This section searches 11 crystals of space group I-4 that contain phosphorus for one whose Debye temperature is 442.9 K, within 7.0 K. Each candidate is calculated separately with PET-OMat-S in UPET.

Earlier calculations give the following values of volume per atom for the candidates.

| candidate | volume per atom (Å³) |
|---|---|
| LiBePS4 | 19.493 |
| AlGa4P5 | 20.873 |
| BeCdSi2P4 | 19.174 |
| BPO4 | 10.998 |
| MgCdSi2P4 | 21.419 |
| Mg2SiGeP4 | 21.892 |
| Zn2SiSnP4 | 21.203 |
| Al4SbAsP2 | 23.560 |
| LiZnPO4 | 12.300 |
| Cd2SiSnP4 | 23.865 |
| MgCdSn2P4 | 25.857 |

Among crystals of space group I-4 that contain phosphorus, earlier calculations indicate that those with a larger volume per atom generally have a lower Debye temperature, and the selection was made on this basis.

Starting with Al4SbAsP2, the calculated value is 399.4 K. The result lies below the target, so Mg2SiGeP4, whose volume per atom is smaller at 21.892 Å³, is calculated next. It yields 421.3 K. A straight line through the last two results puts the target at a volume per atom of about 20.247 Å³. Of the remaining candidates, AlGa4P5 comes nearest, with 20.873 Å³, and gives 439.9 K. Its value lies within the tolerance, and it is thus the crystal sought.